For Si (diamond), we look for the share of Si replaced by C at which the isotopically pure lattice thermal conductivity at 300 K equals 309.5 W/(m K) to within 20.0 W/(m K). Each run uses PBEsol in VASP. Runs are possible only at 0, 62.5, 87.5 and 100 %, so the answer is limited to these settings.

A first run at 100 % yields 3243.2 W/(m K).

Run one was made at the edge of the available settings. Its value was too high, which leaves settings on one side only. Setting 87.5 % comes next and gives 305.6 W/(m K).

With 305.6 W/(m K) at 87.5 %, the target of 309.5 W/(m K) is met after two runs.